Which of these 12 crystals of three elements has a minimum direct gap of 7.73 eV, within 0.30 eV? We calculate the minimum direct gap one candidate at a time with mBJ in VASP. Before these calculations, we relaxed all structures with r2SCAN. The mean atomic mass is already known for every candidate and is listed below.

| candidate | mean atomic mass (u) |
|---|---|
| YHO2 (Pmn2_1) | 30.48 |
| NaAuTe4 (P2/c) | 121.73 |
| BPO4 (P3_121) | 17.63 |
| LiBiO3 (R-3c) | 52.78 |
| TiCoBi (half-Heusler) | 105.26 |
| ScIn3N4 (Pm) | 55.68 |
| SrSnO3 (Cmcm) | 50.87 |
| SiGeO4 (I-4) | 27.45 |
| SrSnO3 (I4/mcm) | 50.87 |
| KNbO3 (cubic perovskite) | 36.00 |
| AlBiO3 (R3m) | 56.79 |
| In4As3P (I-42m) | 89.38 |

For crystals of three elements, past results suggest that a smaller minimum direct gap usually comes with a higher mean atomic mass. We pick candidates with that in mind.

First up is TiCoBi, with a minimum direct gap of 1.59 eV. The result is below the target, so the next pick has a lower mean atomic mass. That is YHO2, with 30.48 u, and it gives 6.66 eV. Too low. Going to a lower mean atomic mass, we tried BPO4 (17.63 u) and got 9.92 eV. A straight line through the last two results puts the target at a mean atomic mass of about 26.26 u. Of the candidates left, SiGeO4 comes closest, with 27.45 u, and it gives 7.70 eV. This is the one we were looking for, found after four runs.